**Screening crystals of space group P4/mmm by mean nearest-neighbour distance**

Among 9 crystals of space group P4/mmm, one with a mean nearest-neighbour distance of 2.156 Å to within 0.010 Å is sought. Each candidate in turn is calculated with MACE-MPA-0 in MACE.

For all candidates, the mean atomic mass is known beforehand. It is listed below.

```
candidate   mean atomic mass (u)
NaTiNb2O6                  35.27
TiTaAl2                    70.70
BaTa2PbO6                  80.24
LaLuTi2O6                  50.56
SrLiO2                     31.64
CdHgO2                     86.25
Ti6AlInN2                  45.70
KRu2BiO6                   54.62
Ba3Nb2SnO9                 57.37
```

For crystals of space group P4/mmm, previous results indicate that the mean nearest-neighbour distance is mostly larger where the mean atomic mass is higher. The search uses this to select candidates.

The calculation for the first candidate, TiTaAl2, yields 2.807 Å. Since the value is too high, SrLiO2 is chosen next for its lower mean atomic mass of 31.64 u. It yields 2.153 Å. It is thus the crystal that was looked for.